## Adjustment of biaxial strain in the (0001) plane to obtain a prescribed density for MnZnSeS (P3m1)

The biaxial strain in the (0001) plane at which the density of MnZnSeS (P3m1) equals 4.14 g/cm³ within 0.01 g/cm³ is sought. Calculations are carried out with PBE in VASP. Runs are possible at the following settings only: -1.6, -0.8, 0, +0.8 and +1.6 %.

At 0 %, a value of 4.18 g/cm³ is obtained in the first run. Because stretching a crystal usually lowers its density and the current value is too high, +1.6 % is chosen for the next run. It yields 4.10 g/cm³. From a linear estimate based on the last two results, the target is expected near +0.80 %. The closest setting that can be used is +0.8 %, where 4.14 g/cm³ is obtained. With this result inside the tolerance, the search is complete after three runs.